Locating the target effective electron mass in a screen of crystals with the half-Heusler structure

The task is to find, among 9 crystals with the half-Heusler structure, one with an effective electron mass of 0.154 mₑ within 0.020 mₑ. The effective electron mass is calculated with LDA in PySCF, candidate by candidate. The structures used here had been relaxed with r2SCAN. Earlier calculations have already provided the minimum direct gap of every candidate:

```
candidate  minimum direct gap (eV)
HfPdGe                        1.46
NbTlPt                        0.72
HfRhP                         0.81
NbInPt                        0.56
ZrPdGe                        1.21
TaIrGe                        1.77
ZrSO                          1.43
NbGaPt                        0.56
TiPdGe                        1.48
```

The choice is guided by earlier results for crystals with the half-Heusler structure: there, a larger minimum direct gap mostly means a larger effective electron mass.

Run 1, HfPdGe: 0.617 mₑ. The result is above the target, so the next candidate has a smaller minimum direct gap. NbTlPt, at 0.72 eV, gives 0.160 mₑ. This crystal fits the target within tolerance, so the search stops here.